Using PBEsol in Quantum ESPRESSO 7.5, we search for the thickness of a film with (010) faces at which the surface energy of TaVO5 (P2_1/m) lies within 0.009 J/m² of 0.711 J/m². In this exercise the calculations can be carried out only at the settings 3.7, 5.6, 7.4 and 9.3 Å, so the answer must be chosen from among these values.

Starting at 7.4 Å, we find 0.558 J/m². The result falls short of the target. To learn which way to go, we add a run at 9.3 Å, which yields 0.710 J/m². The result lies within the tolerance, and the search for 0.711 J/m² is complete after two runs.